The objective is a strain normal to the plane of 0.52 % for GaBPN (P-6m2), to within 0.05 %, by adjusting the biaxial strain in the (0001) plane. Each run is an LDA calculation in Quantum ESPRESSO. Only the following settings can be evaluated: -1, -0.5, +0.5 and +1 %.

The starting point is +0.5 %. The result there is -0.16 %.

At this stage the result is too low. It is known that a crystal that is stretched in a plane usually gets thinner across it. The search therefore moves to -1 %, where the value is 0.51 %. This satisfies the tolerance, and the search is concluded.